# Finding the pressure that gives BaO (NiAs type) a wanted minimum direct gap

We want the minimum direct gap of BaO (NiAs type) to come to 2.40 eV, within 0.01 eV, by changing the pressure. Calculations with PBEsol in VASP show when it does. Only the settings 0, 4, 8, 12 and 16 GPa are available for runs.

We start at 0 GPa and get 2.44 eV.

The first result, taken at an end of the range, was too high. That leaves settings on one side only, so we go on with 8 GPa, which yields 2.34 eV.

Draw a straight line through the last two results: it hits the target near 3.2 GPa. The nearest setting we can use is 4 GPa, and it gives 2.40 eV.

That is close enough to the target of 2.40 eV, and we are done after three runs.